### KLiSnN2 (P-4m2): biaxial strain in the (100) plane required for a given density

Calculations with r2SCAN in VASP 6.6.1 were used to find at which biaxial strain in the (100) plane the density of KLiSnN2 (P-4m2) came to 3.709 g/cm³, within 0.006 g/cm³. The runs were restricted to the following settings: -1, -0.5, 0, +0.5 and +1 %.

Starting at 0 %, the calculation returned 3.735 g/cm³.

It was known that stretching a crystal usually lowers its density. As the value was too high, +0.5 % was chosen next, and it gave 3.706 g/cm³. This lay within the tolerance, and no further settings were tried.